Question: which pressure gives BaSrZr2O6 (Imm2) a band gap of 3.626 eV, to within 0.010 eV? Runs with GPAW at the LDA level settle it. The geometries come from an earlier r2SCAN relaxation. No setting other than 0, 4, 8 and 16 GPa can be run.

First result: 3.400 eV, at 0 GPa. Since the first run was already at an end of the range and came out too low, all remaining settings lie on one side. 4 GPa is next and gives 3.467 eV. A linear estimate from the last two runs puts the target at about 13.5 GPa, so we run the closest setting, 16 GPa, and get 3.623 eV. That is within tolerance, so no further run is needed. The search took three runs.